At which pressure does the band gap of Sc2ZnSiO6 (I4/m) reach 1.877 eV, within 0.008 eV? To answer this I ran calculations with PBE in VASP. All structures had first been relaxed with LDA, and the calculations were made on those. The calculations can only be carried out at 0, 2, 4 and 8 GPa, so the answer is limited to these settings.

The starting point was 0 GPa, where the result was 2.039 eV.

With the extreme setting of the first run giving too high a result, every remaining candidate lay on a single side of it. Of these, 4 GPa was tried next, and the calculation returned 1.954 eV.

Drawing a straight line through the last two results, one arrives at about 7.6 GPa. The closest setting available is 8 GPa, and it gave 1.879 eV.

The target is therefore reached at 8 GPa, where the value is 1.879 eV. This required three runs.

I have collected all of these runs in the following table, in chronological order.

```
pressure (GPa)  band gap (eV)
0                       2.039
4                       1.954
8                       1.879
```